So for TiSi6C7 (R3m), we're looking for the strain along [0001] under uniaxial stress where the band gap comes out at 0.71 eV, within 0.01 eV. The runs are PBEsol, done in Quantum ESPRESSO. Runs are possible at -1.5, -0.75, 0, +0.75 and +1.5 %. That's the full list.

Start with 0 %. It comes out at 0.86 eV. The value is too high. To see which way it moves, we need a second run. At -0.75 % it's 0.93 eV. Put a straight line through those two points. The target sits at roughly +1.61 %. We run +1.5 %, the nearest setting, and get 0.71 eV. This one is within the tolerance. So we are finished. It took three runs.